Searching among crystals of space group Amm2 for a chosen minimum direct gap

Which of 13 crystals of space group Amm2 has a minimum direct gap of 1.700 eV, within 0.100 eV? Calculations with PBEsol in GPAW are run for one candidate at a time.

Earlier calculations give the formation energy of each candidate. The values are listed below.

```
candidate,formation energy (eV/atom)
KYHf2O6,-3.2390
B4SbP3,-0.1264
Hf3GeO8,-2.9598
KTi2AlO6,-2.7624
BaTi2PbO6,-2.7710
PbTiO3,-2.3595
Ag5PS4Cl2,-0.2924
KZr2AlO6,-2.8554
NbPb2BiO6,-1.6742
Sr3ZnHF7,-3.0623
GeSnPb2S6,-0.3810
SrTiO3,-3.2353
Zr2HfGeO8,-2.9716
```

In crystals of space group Amm2, the minimum direct gap and the formation energy have mostly varied in opposite directions in earlier results. The search relies on this tendency when choosing candidates.

The calculation begins with Ag5PS4Cl2 and yields 1.561 eV. The target lies above this value. The next crystal should have a lower formation energy, and GeSnPb2S6, at -0.3810 eV/atom, is chosen. Its result is 1.149 eV. The result for GeSnPb2S6 moved away from the target, against the rule of thumb. The formation energy is therefore not all that counts. The search goes on. Since the result is too low, a candidate with a lower formation energy is chosen. NbPb2BiO6 has a formation energy of -1.6742 eV/atom and gives 1.699 eV. This is the crystal that was looked for. No further candidate needs to be examined.